The question is at which biaxial strain in the (001) plane the strain normal to the plane of SiC (zinc blende) reaches -0.65 %, within 0.07 %. Calculations with SCAN in GPAW 26.7.0 answer it. Calculations are available only at -1, -0.5, +0.5 and +1 %, so the answer must be chosen from these settings.

A first calculation at -1 % yields 0.65 %. Because a crystal that is stretched in a plane usually gets thinner across it, a value that is too high calls for a move to -0.5 %. That setting gives 0.33 %. A linear estimate from the last two results puts the target at about +1.03 %, so the run is made at +1 %, the closest setting available, and gives -0.65 %. The target of -0.65 % is thereby reached within the tolerance, after three runs in total.